The question is at which pressure the volume per atom of AlB5N6 (Cm) reaches 6.47 Å³, within 0.01 Å³. I answered it with LDA calculations in VASP. We can run the calculations at 0, 4, 8 and 16 GPa and at no other setting.

Starting at 4 GPa, the result is 6.40 Å³. So far the value is too low. The next setting follows from the fact that pressure lowers the volume per atom, which points to 0 GPa. Its result is 6.47 Å³. The value is acceptably close to 6.47 Å³, so no further runs are needed.